A sequence of runs with PET-MAD-S 1.6 in UPET is carried out to identify the pressure at which the lattice thermal conductivity at 300 K of CaO (rock salt) equals 39.91 W/(m K) within 2.00 W/(m K). The settings considered here are restricted to 0, 5, 10, 15 and 20 GPa.

The first run, at 20 GPa, yields 74.19 W/(m K). The first calculation used the setting at one end of the range and gave a value above the target. The search was accordingly restricted to the remaining side, where 10 GPa yielded 52.35 W/(m K). From a straight line through the two most recent results, the target is expected at about 4.3 GPa. The run is made at 5 GPa, the nearest available setting, and gives 40.36 W/(m K). This lies within the tolerance, and the search was concluded after three runs.